Among 10 crystals that contain cadmium, I looked for one with a formation energy of −1.834 eV/atom, give or take 0.060 eV/atom. Each candidate was calculated separately with r2SCAN in VASP. From earlier calculations we already know the mean nearest-neighbour distance of every candidate:

| candidate | mean nearest-neighbour distance (Å) |
|---|---|
| Mg3CdSeS3 (R3m) | 2.48 |
| Cd4Hg2Se3S3 (P-3m1) | 2.78 |
| Cd2Hg3Te4Se (Imm2) | 2.78 |
| Zn3Cd5Te2Se2S4 (Cm) | 2.47 |
| In2Cd3SnO8 (Cm) | 2.11 |
| Cd3Te2Se (C222) | 2.79 |
| CdSiO3 (R-3) | 1.87 |
| CdPbS2 (I4/mcm) | 2.73 |
| MgZn2CdO4 (C2) | 1.98 |
| Cd2BiCl (R3m) | 2.82 |

The earlier results for crystals that contain cadmium point to a trend: a larger mean nearest-neighbour distance mostly goes along with a higher formation energy. That's what guides the choice here.

The first calculation is for CdPbS2. It gives −0.579 eV/atom. That's above the target. Next is In2Cd3SnO8, whose mean nearest-neighbour distance is smaller at 2.11 Å, and it gives −1.517 eV/atom. A straight-line fit to the last two points suggests a mean nearest-neighbour distance of about 1.90 Å. That makes CdSiO3 (1.87 Å) the best remaining pick, and it comes out at −2.235 eV/atom. Going by a straight line through the last two results, the target sits at roughly 2.00 Å in mean nearest-neighbour distance. Next is MgZn2CdO4 (1.98 Å), the closest match left, at −1.817 eV/atom. MgZn2CdO4 meets the target with −1.817 eV/atom, against −1.834 eV/atom, after four runs.